At which biaxial strain in the (001) plane does Ir (fcc) attain a density of 22.0 g/cm³ within 0.1 g/cm³? I address this question with PBEsol in GPAW. For this question I was limited to -1.5, 0, +1.5 and +3 %.

My first run, at 0 %, gives 22.8 g/cm³.

At this point my result was too high. It is known that stretching a crystal usually lowers its density, so the next setting I chose was +3 %, and it yielded 22.0 g/cm³.

The result agrees with 22.0 g/cm³ within the tolerance, which concluded the search. In total I made two runs.